# Finding a target band gap among crystals that contain sulfur

Among 13 crystals that contain sulfur, I searched for the one whose band gap is 3.91 eV, with a tolerance of 0.10 eV. I calculated the band gap for each candidate in turn using WC in Quantum ESPRESSO. The atomic positions and cell shapes come from a relaxation that I had done before with PBEsol. Before calculating anything, I listed the known mean atomic mass of every candidate.

```
candidate       structure  mean atomic mass (u)
KCSN                 Pbcm                 24.29
Cd3Hg3TeSe2S3        P31m                110.06
NaInS2               R-3m                 50.48
Na4Mg2SeS3           Fmm2                 31.57
CdHgSeS               R3m                106.01
Ta2S5                Pbam                 74.60
Sc3BiS2O4            Amm2                 47.20
Pb2SeS               R-3m                131.36
Cd7HgTe2S6           P3m1                 89.69
ScBiSO2              Cmcm                 63.60
Zn3HgTe2SeS          P3m1                 95.37
MoPbSO2            P4/mmm                 73.44
Mg3Zn3Hg4Te6S4         Pm                 98.26
```

My choice was guided by a trend in earlier results for crystals that contain sulfur: those with a higher mean atomic mass mostly have a smaller band gap. I began the search with MoPbSO2 and obtained 0.00 eV. To bring the result up, I went to KCSN, which has a lower mean atomic mass (24.29 u). Its result was 3.92 eV. That meets the target of 3.91 eV within the tolerance, so this is the crystal I wanted, found after two runs.